Among 9 crystals that contain silicon, which one has an effective hole mass equal to 0.372 mₑ, to within 0.030 mₑ? We answer this by calculating the effective hole mass of candidates in turn, using r2SCAN+D3(BJ) in the unnamed code. The table below gives the band gap of each candidate, taken from earlier calculations.

| candidate | band gap (eV) |
|---|---|
| Si3GeS8 (I-42m) | 1.6 |
| ZnSiSe3 (R-3) | 1.3 |
| SnSiO4 (Cmmm) | 3.1 |
| ZnAl2SiO6 (I4/m) | 2.6 |
| Ba2SiGeN4 (I-4) | 2.8 |
| ZnAg2SiS4 (Pmn2_1) | 1.9 |
| SiCN2 (Pmn2_1) | 2.0 |
| MgCu2SiS4 (I-42m) | 2.2 |
| SiGeSn2O8 (P2/m) | 2.4 |

Earlier results for crystals that contain silicon show that those with a larger band gap mostly have a larger effective hole mass. We use this to guide the choice. Starting with ZnAl2SiO6, the calculation gives 1.713 mₑ. That is too high, so we turn to a crystal with a smaller band gap: ZnSiSe3, whose band gap is 1.3 eV. It gives 0.372 mₑ. This crystal is therefore the one we wanted, found after two runs.